I wanted one of 13 films with (001) faces with a surface energy of 1.9 J/m², within 0.1 J/m². The candidates were calculated one by one with PET-OMat-S in UPET. The table below lists the mean nearest-neighbour distance of each candidate, as known from earlier calculations.

```
candidate         crystal structure    film  mean nearest-neighbour distance (Å)
HfO2(001)                    rutile   6.4 Å                                 1.95
FeB(001)                       Cmcm   7.4 Å                                 1.94
SnSb(001)                 rock salt  12.4 Å                                 2.97
SrIn2Pt(001)                   Cmcm   8.0 Å                                 2.86
Ni3Sn2(001)                    Pnma   8.2 Å                                 2.53
SnSe(001)                 rock salt   9.0 Å                                 2.93
TiNbCu2(001)                   P2/m   8.8 Å                                 2.66
Ti3Nb2N5(001)                  Immm  22.8 Å                                 2.12
Ta4InTe4Se4(001)              F-43m  11.2 Å                                 2.63
NiAs2(001)                     Pnnm   8.8 Å                                 2.30
Co(001)                         fcc  19.3 Å                                 2.47
Al4Co(001)                     I4/m   3.8 Å                                 2.52
Zn2Cu3(001)                    Immm   6.7 Å                                 2.51
```

Earlier results for films with (001) faces show that a larger mean nearest-neighbour distance mostly goes with a lower surface energy, so that's a useful guide for picking the next candidate.

First up: Co(001), with a surface energy of 2.6 J/m². Too high. Moving to a larger mean nearest-neighbour distance, the next candidate is TiNbCu2(001) (2.66 Å), which gives 1.9 J/m². This crystal fits 1.9 J/m², which means the search is over after two runs.